The aim is to find the share of Se replaced by S at which the ionisation energy of Hf3TeSe5 (single layer) reaches 5.746 eV, to within 0.030 eV. This is determined from calculations with PBE in Quantum ESPRESSO. Calculations are available only at 0, 20, 80 and 100 %.

At 0 %, the first calculation gives 5.325 eV. With the first result too low at an end of the range, only one side of the settings was left to try. Setting 80 % came next and yielded 5.760 eV. That is close enough to the target of 5.746 eV, and the search stops after two runs.